Among 17 crystals of space group I4/mmm, which one has a maximum zone-centre phonon frequency without LO shift of 627.10 cm⁻¹, to within 20.00 cm⁻¹? Each candidate is calculated in turn with r2SCAN, using the unnamed plane-wave code.

The following table gives the mean nearest-neighbour distance for each candidate, as found in earlier calculations.

```
candidate  mean nearest-neighbour distance (Å)
LuNi2Ge2                                 2.473
Nb2Au3                                   2.880
Zr3In                                    3.090
Al4Pt                                    2.734
Al7Ni                                    2.693
ThPd2Si2                                 2.585
Ta8Cr                                    2.776
NiCu2Ag                                  2.592
Zn2Sn3S5                                 2.494
Th2SbN2                                  2.603
Ti2Cu                                    2.691
Ti2NbCN2                                 2.129
Zr3RuN4                                  2.223
ThGeS                                    2.888
Sc4GaN5                                  2.178
Al3In                                    2.961
TaNb2                                    2.852
```

Earlier results for crystals of space group I4/mmm show that those with a larger mean nearest-neighbour distance mostly have a lower maximum zone-centre phonon frequency without LO shift, and we use this to guide the choice.

Our first candidate, Al7Ni, gives 378.21 cm⁻¹.

This is too low, so the next candidate should have a smaller mean nearest-neighbour distance: Zr3RuN4, with 2.223 Å. It gives 573.31 cm⁻¹.

Since the value is too low, we try Ti2NbCN2, whose mean nearest-neighbour distance is smaller at 2.129 Å. The result is 638.21 cm⁻¹.

This is the crystal we were looking for, so the search stops here.